Among 11 crystals of four elements, we want the one that reaches a volume per atom of 26.26 Å³, within 0.80 Å³. We compute the volume per atom with PBE+D3 in CP2K, one crystal after another. We start with what we have, the mean atomic mass of every candidate:

\begin{tabular}{lr}
\hline
candidate & mean atomic mass (u) \\
\hline
Ga4SbAs2P (Cm) & 72.7 \\
LiIn2AgSe4 (I-4) & 82.5 \\
Ca4SnPbO8 (P2/m) & 43.9 \\
BaLi4Se2I2 (P4/mmm) & 64.1 \\
Cs2InAuBr6 (Fm-3m) & 105.7 \\
Cd2Hg2SeS3 (P3m1) & 100.1 \\
Cs2InAgBr6 (Fm-3m) & 96.8 \\
Cs3RbBr2Cl2 (I4/mmm) & 89.4 \\
AlIn7AsN7 (Pm) & 62.7 \\
CdHgBiF (P-6m2) & 135.2 \\
CuAgHgI4 (P222) & 125.7 \\
\hline
\end{tabular}

For crystals of four elements, earlier results tell us something useful: when the mean atomic mass is higher, the volume per atom is mostly larger too. So we let the mean atomic mass steer the search. We try Ca4SnPbO8 first and find 13.80 Å³. That lands too low. We choose Cs3RbBr2Cl2, which has a higher mean atomic mass of 89.4 u, and get 47.08 Å³. The linear estimate from our last two results points to a mean atomic mass of about 60.9 u. We take AlIn7AsN7, nearest at 62.7 u, and get 16.56 Å³. Fitting a straight line to the last two results, we land at a mean atomic mass of roughly 71.2 u. Among those left, Ga4SbAs2P is closest with 72.7 u, and it gives 24.09 Å³. We take a linear estimate through the last two results: a mean atomic mass of about 75.6 u. The best match left is LiIn2AgSe4, at 82.5 u, which gives 26.87 Å³. This crystal fits 26.26 Å³, and the search ends here after five runs.